### Searching crystals that contain aluminium for a given band gap

Which of 11 crystals that contain aluminium has a band gap of 0.324 eV, within 0.050 eV? I calculate the band gap with PBE in VASP, one candidate at a time. From earlier calculations I already know the mean nearest-neighbour distance of each candidate:

```
candidate      structure  mean nearest-neighbour distance (Å)
Al2GaIn3As3P3       P31m                                 2.50
Al2GaInN4             P1                                 1.95
Al5SbAs3P           Imm2                                 2.49
Al7Cu               Cmmm                                 2.74
AlP2              P6/mmm                                 2.53
AlGaSbP               Cm                                 2.47
AlCu2Pt             R-3m                                 2.53
Ca2NbAlO6         P4/mmm                                 2.05
Al3GaInAs3P2          Cm                                 2.43
AlGaAsN              R3m                                 2.08
AlIn2SbP2          I-4m2                                 2.56
```

Earlier results on crystals that contain aluminium link a larger mean nearest-neighbour distance to a smaller band gap in most cases, and I rely on that when picking candidates.

First I calculate Al2GaInN4, which gives 1.795 eV. To bring the value down, I go to a crystal with a larger mean nearest-neighbour distance: AlP2 (2.53 Å). It gives 0.000 eV. A straight line through the last two results puts the target at a mean nearest-neighbour distance of about 2.43 Å. Of the crystals left, Al3GaInAs3P2 comes nearest, with 2.43 Å, and it gives 1.331 eV. The linear estimate from the last two results is a mean nearest-neighbour distance of about 2.51 Å. Among the remaining crystals, Al2GaIn3As3P3 with 2.50 Å is nearest, and its result is 0.349 eV. That matches the target of 0.324 eV, and I stop after four runs.